Calculations with PET-MAD-S 1.6 in UPET were used to find at which biaxial strain in the (0001) plane the mean nearest-neighbour distance of Ga2AsN (P3m1) came to 2.0805 Å, within 0.0010 Å. Runs were possible only at -2.4, -1.2, 0, +1.2 and +2.4 %.

The search began at 0 %, which gave 2.0924 Å. At this point the result was too high. It is known that stretching a crystal usually moves its atoms apart, so the search moved to -1.2 %. This gave 2.0843 Å. Continuing the same way, the next run was made at -2.4 %, giving 2.0768 Å. Between the adjacent settings -2.4 % and -1.2 %, the result passed through 2.0805 Å without either value landing within the tolerance. The recorded best was -2.4 %, with 2.0768 Å. On a straight line between the two results, the target would be reached at about -1.8 %.